At which share of Pb replaced by Sn does the Debye temperature of CaPb3 (Cu3Au type) come to 190.3 K, within 3.0 K? I tried to answer this with PBEsol calculations in VASP 6.6.1. Only the following settings could be computed: 0, 33.3, 66.7 and 100 %.

At 33.3 %, the result is 169.1 K. Too low, but a single run does not show which way the value moves. A second run at 100 % gives 217.6 K. By a straight line through the last two points, the target should lie around 62 %. At 66.7 %, the nearest setting, the result is 189.6 K. That is close enough to the target of 190.3 K, so the search ends after three runs.